### Screening crystals of space group Pm-3m for a target volume per atom

In this example we search 16 crystals of space group Pm-3m for one with a volume per atom of 30.83 Å³, within 0.80 Å³. Each candidate's volume per atom is calculated in turn with PBE in VASP 6.6.1. The table below lists the mean atomic mass of each candidate, which is already known.

| candidate | mean atomic mass (u) |
|---|---|
| Mg5Te3 | 63.0 |
| Mg3PtCl | 60.7 |
| PdPt3Ru | 158.5 |
| Pd3B4Te | 61.3 |
| In3P4 | 66.9 |
| CdCu3Mo | 79.8 |
| CdBi3O | 151.1 |
| ScSb3S | 88.5 |
| La4H | 111.3 |
| Lu4Pd | 161.3 |
| Y3AlN4 | 43.7 |
| Os3H8 | 52.6 |
| Y4Pb3 | 139.6 |
| Ti3SbP | 59.3 |
| Zr4W | 109.7 |
| Hf4Te | 168.3 |

We can use earlier results for crystals of space group Pm-3m here: those with a higher mean atomic mass mostly have a larger volume per atom, so this guides the choice.

We begin with Mg5Te3, which gives a volume per atom of 27.52 Å³. Too low. Following the rule of thumb, we move to a higher mean atomic mass and try CdCu3Mo (79.8 u), which gives 20.85 Å³. Against the rule of thumb, CdCu3Mo takes us further from the target. This shows that mean atomic mass is not the only thing that matters, but we continue. We are below the target, so we go to Y4Pb3, whose mean atomic mass is higher at 139.6 u. This gives 34.23 Å³. The last two results define a straight line that reaches the target at a mean atomic mass of about 124.4 u. La4H, with 111.3 u, is the closest of the remaining crystals, and it gives 42.72 Å³. With La4H, we have moved away from the target despite the rule of thumb. The mean atomic mass alone does not decide the result, and we carry on searching. Since the value is too high, we look for a lower mean atomic mass. ScSb3S has 88.5 u, and its result is 31.58 Å³. That is close enough to the target of 30.83 Å³, so the search ends with this crystal.